At which strain along [100] under uniaxial stress does the volume per atom of Ga3InSbP3 (Pmm2) reach 24.25 Å³, within 0.03 Å³? This is answered with PET-OMat-S calculations in UPET 0.3.1. Runs are available only at -2.4, -1.2, 0, +1.2 and +2.4 %.

First run, at 0 %: 24.14 Å³.

Stretching a crystal usually gives it more volume. With the value too low, the next run uses +1.2 % and gives 24.26 Å³.

The target was 24.25 Å³. This result is within tolerance, and the search stops here.

By interpolation, the value 24.25 Å³ is reached at about +1.10 %.